## Finding the strain along [001] under uniaxial stress that gives ZrNiSi2 (Pmn2_1) a specified transverse strain

The task is to find the strain along [001] under uniaxial stress at which the transverse strain of ZrNiSi2 (Pmn2_1) reaches 0.82 %, within 0.08 %. This is answered by calculations with PBE in VASP. Runs are possible at -3, -1.5, +1.5 and +3 %, and at no intermediate or other setting.

At +1.5 %, the first calculation yields -0.41 %. The result so far is too low, and since a crystal that is stretched in one direction usually shrinks across it, the setting -3 % is the appropriate next step. It gives 0.82 %. This lies within the tolerance of the target value, and no further runs are needed.